Ti (P6/mmm): reaching a target basal-plane product of resistivity and mean free path by varying the biaxial strain in the (0001) plane

The task is to find the biaxial strain in the (0001) plane at which Ti (P6/mmm) has a basal-plane product of resistivity and mean free path of 12.540 ×10⁻¹⁶ Ω m². A deviation of 0.080 ×10⁻¹⁶ Ω m² is allowed. Each run uses PBEsol in the unnamed plane-wave code. Settings in between cannot be run. The allowed settings are -1.5, -1, -0.5 and 0 %.

A first run at 0 % gives 13.194 ×10⁻¹⁶ Ω m². The first run sits at one end of the available settings. Its value is too high. Settings on one side remain to be tried. Next comes -0.5 %, with a result of 12.546 ×10⁻¹⁶ Ω m². The search ends here. At -0.5 % the value is 12.546 ×10⁻¹⁶ Ω m², which meets the target of 12.540 ×10⁻¹⁶ Ω m². It took two runs.